The search here runs through 11 crystals with the cubic perovskite structure, looking for a transverse speed of sound of 1.296 km/s within 0.100 km/s. Each candidate is calculated in turn with PBEsol, using VASP 6.6.1.

Earlier calculations already give the mean nearest-neighbour distance of each candidate, as the table shows.

| candidate | mean nearest-neighbour distance (Å) |
|---|---|
| CsGeBr3 | 2.9582 |
| TlGeI3 | 3.1004 |
| CsHgBr3 | 3.0004 |
| PbZrO3 | 2.2431 |
| NaTaO3 | 2.1383 |
| SrPbO3 | 2.2918 |
| BaZrO3 | 2.2642 |
| CsPbI3 | 3.3902 |
| RbCaF3 | 2.4046 |
| BaVO3 | 2.1107 |
| CsCdF3 | 2.4207 |

A useful pattern holds for crystals with the cubic perovskite structure in earlier results: a larger mean nearest-neighbour distance mostly comes with a lower transverse speed of sound.

1. The first candidate is SrPbO3, and its transverse speed of sound comes out as 2.885 km/s.
2. Above the target, then. Next in line is CsGeBr3, chosen for its larger mean nearest-neighbour distance of 2.9582 Å, and it gives 1.805 km/s.
3. By a linear estimate from the last two results, the target lies near a mean nearest-neighbour distance of 3.2723 Å. The closest remaining candidate is CsPbI3, at 3.3902 Å, which yields 1.229 km/s.

Done: CsPbI3 gives 1.229 km/s, which meets the target after three runs.